The aim is to find the share of Cl replaced by I at which the lattice parameter a of ZrHfP2Cl2 (single layer) equals 3.72 Å, within a tolerance of 0.01 Å. The calculations use PBEsol in VASP. The set of settings at which calculations were possible is limited to 0, 25, 50, 75 and 100 %.

At 50 %, the initial run yields 3.76 Å. The value lies above the target. To establish the direction in which to proceed, a second run is made at 75 %, with the result 3.82 Å. A straight line through the preceding two runs meets the target at approximately 33 %. Since 25 % is the nearest setting available, the calculation is made there, giving 3.72 Å. With this result inside the tolerance, the search is complete after three runs.